The question is which strain along [010] under uniaxial stress gives MgSiO3 (Cmcm) a band gap of 8.78 eV, within 0.02 eV. It is answered by calculations with DD-r2SCANH, carried out in the unnamed code. The structures used had previously been relaxed with r2SCAN. Calculations are available only at the following settings: -1, 0, +1 and +2 %.

The first run, at 0 %, gives 9.00 eV.

This is too high, and one run does not show which way to move, so a second run is made at -1 %. It gives 9.09 eV.

On a straight line through the two latest runs, the target falls at about +2.4 %. At +2 %, the nearest setting, the value is 8.78 eV.

As this falls within the tolerance, the search is complete.